## Target minimum direct gap within crystals that contain nitrogen: candidate search

Among 14 crystals that contain nitrogen, one with a minimum direct gap of 4.200 eV within 0.100 eV is searched for. Each candidate is calculated in turn with PBE+D3 using SIESTA 5.4.2. The crystal structures were relaxed with PBE before these calculations. The following table gives the mean atomic mass of each candidate, known in advance.

\begin{tabular}{lr}
\hline
candidate & mean atomic mass (u) \\
\hline
ZnGeN2 (Pna2\_1) & 41.51 \\
AlCuNCl (P3m1) & 35.00 \\
Al2Ga3InN6 (P-4m2) & 38.50 \\
Al3GaIn2N6 (Cm) & 38.70 \\
Si5GeN8 (Pm) & 23.22 \\
Si4GeSnN8 (Pm) & 29.70 \\
Al5GaIn2N8 (P3m1) & 34.15 \\
Si3Ge3N8 (Cc) & 29.59 \\
NaGeN (P6\_3mc) & 36.54 \\
Ge3N4 (P31c) & 39.13 \\
Si3N4 (Fd-3m) & 20.04 \\
MgZnSi2N4 (Pc) & 25.24 \\
GaAlN2 (Cm) & 31.18 \\
Si3N4 (P31c) & 20.04 \\
\hline
\end{tabular}

In choosing among the candidates, use is made of the observation that, for crystals that contain nitrogen, a higher mean atomic mass mostly goes with a smaller minimum direct gap. Si3N4 (P31c) is calculated first, giving 4.648 eV. Too high. A higher mean atomic mass is chosen next, that of Si5GeN8 (23.22 u), which yields 4.136 eV. With two runs made in total, this crystal is identified as the one sought.